This section searches 14 crystals that contain selenium for one whose band gap is 1.62 eV, within 0.08 eV. Each candidate is calculated separately with HSE06+D3(BJ) in VASP 6.6.1. The crystal structures were relaxed beforehand with PBE+D3(BJ), a different method from the one used for these values. The candidates and their known mean atomic mass are listed below.

\begin{tabular}{lrr}
\hline
candidate & structure & mean atomic mass (u) \\
\hline
Bi2Sb2Te2Se3S & Pm & 118.6 \\
Bi2Sb2Te3Se3 & Cm & 128.1 \\
Hg3SeS2 & C2 & 124.1 \\
K4SrSe2F2 & P4/mmm & 48.9 \\
In2SeS2 & P-3m1 & 74.5 \\
AlGaIn2Se2S2 & Pm & 68.6 \\
GeSn3Se8 & P2/m & 88.4 \\
Ga3InTe2Se2 & P3m1 & 92.1 \\
Sb4Te3Se2S & P1 & 106.0 \\
Bi2As2Te3Se3 & Cm & 118.8 \\
GaSe & P6\_3mc & 74.3 \\
La2SeS2 & P-3m1 & 84.2 \\
AlInSeS & Pm & 63.2 \\
GeSn3Se8 & P-3m1 & 88.4 \\
\hline
\end{tabular}

The choice was guided by a trend found in earlier results for crystals that contain selenium: where the mean atomic mass is higher, the band gap is mostly smaller.

For the first candidate, In2SeS2, the band gap comes out as 0.00 eV. Since the result is too low, K4SrSe2F2 is chosen next for its lower mean atomic mass of 48.9 u. Its calculated value is 2.08 eV. By a straight line through the last two points, the target corresponds to a mean atomic mass of about 54.6 u. AlInSeS, with 63.2 u, is the closest of the remaining crystals and gives 1.86 eV. A linear estimate from the last two results places the target near a mean atomic mass of 78.8 u. The closest remaining candidate is GaSe (74.3 u), which gives 1.67 eV. As the result lies within the tolerance, the search ended with this crystal.